An effective electron mass of 0.79 mₑ, within 0.03 mₑ, is the target of this search among 14 crystals of four elements. For each candidate, the effective electron mass is obtained from a separate TASK calculation in GPAW. Relaxed structures from HSE06 served as input for the calculations reported here. Values of minimum direct gap from earlier calculations are given for each candidate in the following table.

| candidate | structure | minimum direct gap (eV) |
|---|---|---|
| Au2SiPbS4 | I222 | 2.7 |
| ZnHgPbSe3 | P3m1 | 1.7 |
| CaAu2SiS4 | I222 | 3.3 |
| AlCd2AgSe4 | I-42m | 2.2 |
| ZnCdPbSe3 | P3m1 | 2.5 |
| Zr2HfSiC4 | P3m1 | 1.5 |
| MgZn2CdS4 | I-42m | 3.7 |
| MgZnPbSe3 | P3m1 | 2.5 |
| LuScAs2O8 | I-4m2 | 5.7 |
| KMg4As2P | P4/mmm | 2.3 |
| LuScV2O8 | I-4m2 | 3.7 |
| GaInCu2S4 | I-42m | 1.1 |
| AlCd2AgS4 | I-42m | 2.8 |
| Ba2TaAlO6 | Fm-3m | 4.7 |

Earlier results for crystals of four elements show that those with a larger minimum direct gap mostly have a larger effective electron mass. This is used to guide the choice of candidates.

A first calculation is made for GaInCu2S4, yielding 0.20 mₑ.

The last result falls short of the target. A candidate with a larger minimum direct gap is therefore calculated: CaAu2SiS4 (3.3 eV), which yields 0.35 mₑ.

A larger minimum direct gap is sought in the next candidate because the last result lies below the target. This leads to LuScAs2O8, with 5.7 eV, which gives 0.78 mₑ.

With this result inside the tolerance, the crystal is identified as the one sought, after three runs.